Selecting from films that contain gallium by ionisation energy

The question is which of 9 films that contain gallium reaches an ionisation energy of 5.2 eV, with a tolerance of 0.1 eV. Candidates are calculated individually with PBEsol in the unnamed plane-wave code. Earlier calculations give the mean nearest-neighbour distance for every candidate, as shown in the following table.

| candidate | crystal structure | film | mean nearest-neighbour distance (Å) |
|---|---|---|---|
| Al3Ga2Sb5(100) | C2 | 14.6 Å | 2.6659 |
| ScGaO3(11-20) | R3c | 10.3 Å | 1.9049 |
| GaPO4(110) | C222_1 | 9.9 Å | 1.5936 |
| AlGa2BAs4(11-20) | P3m1 | 7.7 Å | 2.2790 |
| GaCl2(001) | Pnna | 4.7 Å | 2.2922 |
| AlGa2InSb4(11-20) | R3m | 11.0 Å | 2.6629 |
| Ga2O3(100) | Pbcn | 11.0 Å | 1.9119 |
| AlGaIn2As4(010) | Cm | 10.4 Å | 2.4895 |
| Sc2GaN3(100) | Cmc2_1 | 5.4 Å | 2.0052 |

The candidates are films that contain gallium. For such films that contain gallium, earlier results link a larger mean nearest-neighbour distance with a lower ionisation energy in most cases. The choice relies on this link. The first calculation, for Ga2O3(100), yields an ionisation energy of 6.6 eV. Above target. Next is AlGa2BAs4(11-20), chosen for its larger mean nearest-neighbour distance (2.2790 Å), with the result 5.2 eV. This crystal is the one that was looked for, and the search ends here.